The aim is to find, among 11 crystals that contain titanium, one with a density of states near the Fermi level of 0.754 states/eV per atom (tolerance 0.010 states/eV per atom). Candidates are calculated one by one using MS-B86bl in VASP 6.6.1.

For reference, the mean atomic mass of every candidate is given below.

\begin{tabular}{lrr}
\hline
candidate & structure & mean atomic mass (u) \\
\hline
Ti3Cu4 & I4/mmm & 57 \\
Ti2AlN & R-3m & 34 \\
TiGe & Cmcm & 60 \\
TiIr7 & Fm-3m & 174 \\
TiAlCuIr & F-43m & 83 \\
TiN & WC type & 31 \\
TiSi2 & Fddd & 35 \\
Ti2Pd & P4/nmm & 67 \\
Ti2PtSi2 & P4/mbm & 69 \\
TiIr3 & Cu3Au type & 156 \\
TiAlNiCu & F-43m & 49 \\
\hline
\end{tabular}

Among crystals that contain titanium, a higher mean atomic mass has mostly gone with a higher density of states near the Fermi level in earlier results. The search used this as a guide.

1. First candidate: TiAlNiCu, 0.505 states/eV per atom.
2. With the result too low, the next choice is TiAlCuIr, which has a higher mean atomic mass (83 u). The calculation gives 0.758 states/eV per atom.

That matches 0.754 states/eV per atom closely enough, so the search stops after two runs.